For a set of 14 crystals that contain magnesium, the task is to find one with a longitudinal speed of sound of 8.474 km/s, within 0.200 km/s. Candidates are calculated one by one with MACE-MPA-0+D3(BJ) in MACE.

Earlier calculations give the following values of volume per atom for the candidates.

```
candidate       structure  volume per atom (Å³)
Mg3ZnSi2O8          P-3m1                  10.6
MgCd4Te2Se3           R3m                  30.8
MgHfO3                R32                  11.5
MgZnSiGeO6             Cc                  11.2
Mg2ZnBe2O5           Imm2                   9.6
MgZn3Si2Ge2O12         P1                  11.4
MgTe            rock salt                  25.4
MgGeO3               Pnma                   9.3
MgZnSi2O6              R3                   9.0
Mg4Zn3O7             R-3m                   9.6
MgZnIn4O8           F-43m                  12.9
Mg2SnTe3             Immm                  27.3
Mg2Zn4GaIn3O12         Pm                  12.6
MgZnCdSe3            P3m1                  25.9
```

Earlier results for crystals that contain magnesium show that those with a larger volume per atom mostly have a lower longitudinal speed of sound. This was used to guide the choice of the next candidate. The first candidate is MgZn3Si2Ge2O12, and its longitudinal speed of sound comes out as 5.155 km/s. The result is below the target, so we choose a crystal with a smaller volume per atom, namely MgZnSi2O6 (9.0 Å³). It gives 8.578 km/s. The search stopped here, since this crystal gives the required value within the tolerance.